# Determination of the biaxial strain in the (001) plane yielding a specified volume per atom for YbSe (rock salt)

The question is at which biaxial strain in the (001) plane the volume per atom of YbSe (rock salt) comes to 26.671 Å³, within 0.070 Å³. It was answered by calculations with PBE using ABINIT. No settings other than 0, +1, +2 and +3 % can be used in the calculations.

The calculation at 0 %, the first of the series, gave 25.198 Å³. Because stretching a crystal usually gives it more volume, a value that is too low indicates on which side the next setting should lie. Accordingly, +2 % was tried, with a result of 26.167 Å³. A linear estimate from the last two runs places the target near +3.0 %. The run was made at +3 %, the closest setting available, and gave 26.631 Å³. With this, the target was reached to within the tolerance after three runs in total.